**Ta2O5 (Pmmn): gap between filled and empty levels as controlled by share of Ta replaced by Cr**

Target: a gap between filled and empty levels of 0.98 eV ± 0.04 eV for Ta2O5 (Pmmn). The setting varied is share of Ta replaced by Cr, and each run is an r2SCAN+rVV10 calculation in the unnamed code. The available settings are limited to 0, 6.25, 12.5 and 25 %.

At 12.5 %, the starting point, the result is 1.07 eV.

Too high so far. To establish the direction, a second point is taken at 25 %, which yields 0.98 eV.

This is within the tolerance of the target, so the search ends here.